**Matching a required ionisation energy within a set of films that contain cadmium**

Among 9 films that contain cadmium, one is sought whose ionisation energy equals 5.218 eV within 0.050 eV. The candidates are calculated one after the other with PBE in PySCF. The geometries used here come from a relaxation carried out beforehand with PBEsol.

The values of band gap from earlier calculations are collected in the following table.

```
candidate         crystal structure                     film  band gap (eV)
CdTe(110)               zinc blende                   13.9 Å            1.3
Ba2CdAs2(100)                Cmc2_1                    9.1 Å            0.5
CdS(11-20)                 wurtzite                   10.3 Å            1.8
CdAs(010)                      Pbca                   11.7 Å            0.5
Cd2TeS(11-20)                  P3m1                    4.3 Å            2.4
CdHg2Te2Se(010)                   –  14 Å, Se at the surface            0.5
CdHgTeS(11-20)                    –   8 Å, Te at the surface            1.6
CdHgS2(11-20)                   R3m                    6.2 Å            1.4
ZnCdHgSe3(11-20)               P3m1                    6.3 Å            1.3
```

Earlier results for films that contain cadmium show that those with a larger band gap mostly have a higher ionisation energy. This guides the choice of candidates. The first crystal calculated is CdHgTeS(11-20), with a result of 5.315 eV. To lower the result, the search moves to a smaller band gap: CdTe(110), with 1.3 eV, gives 5.196 eV. The result matches the target of 5.218 eV within the tolerance, so this crystal is the one looked for, found after two runs.